# Setting the biaxial strain in the (100) plane to reach a wanted mean nearest-neighbour distance for ZrSiTe (P4/nmm)

Let us find the biaxial strain in the (100) plane at which ZrSiTe (P4/nmm) reaches a mean nearest-neighbour distance of 2.7748 Å, to within 0.0006 Å. We try settings one at a time, calculating each with GPAW at the PBE+D3(BJ) level. For this exercise, a calculation can be done at -0.5, 0, +0.5 and +1 %, but not in between or beyond these values.

The first run, at 0 %, gives 2.7710 Å. The current value is too low, and stretching a crystal usually moves its atoms apart. Both together point to +1 % as the next setting. Running it gives 2.7764 Å. A linear estimate from the last two runs puts the target at roughly +0.70 %. The nearest setting we can use is +0.5 %, which gives 2.7735 Å. Here the search runs out of settings. Between the neighbours +0.5 % and +1 % the result passes through 2.7748 Å, but neither lands within the tolerance. We report +0.5 % as the closest, with 2.7735 Å, and note that a straight line between the two results meets the target at about +0.72 %.